The question is which thickness of a film with (001) faces gives TiSi (Pnma) a density of states near the Fermi level of 0.79 states/eV per atom, to within 0.02 states/eV per atom. I answered it with PBE calculations in Quantum ESPRESSO. Runs are only available at 5, 7.5, 10 and 12.5 Å.

At 10 Å the result is 0.87 states/eV per atom. Too high. With one point the direction is unclear, so a second run at 5 Å gives 1.27 states/eV per atom. That made it worse, so the next run is at 12.5 Å on the other side, giving 0.80 states/eV per atom. This is within the tolerance, and the search is done.